Among 13 crystals of space group P3m1, we look for a maximum zone-centre phonon frequency without LO shift of 181 cm⁻¹, within 20 cm⁻¹. Calculations with LDA in GPAW handle one candidate at a time.

The following table shows the mean nearest-neighbour distance of each candidate. These values come from earlier calculations.

```
candidate	mean nearest-neighbour distance (Å)
ZnHgS2	2.362
Si5Ge	2.346
ScAlGaN3	2.091
Cd3Te2Se	2.680
SiGe7	2.412
InBN2	1.687
Be2BiI	2.440
Zn3Te2Se	2.496
YAlO3	1.953
Ga2TeSe	2.479
Hg4SeS3	2.536
AlGaSbAs	2.491
ZnGaNiBi	2.434
```

Among crystals of space group P3m1, a larger mean nearest-neighbour distance usually goes with a lower maximum zone-centre phonon frequency without LO shift. The search uses this as a guide.

1. The first calculation is for ScAlGaN3. It yields 729 cm⁻¹.
2. That is too high, so the next candidate should have a larger mean nearest-neighbour distance. The choice is Cd3Te2Se, whose mean nearest-neighbour distance is 2.680 Å. It gives 188 cm⁻¹.

That makes this crystal the answer. It took two runs to find it.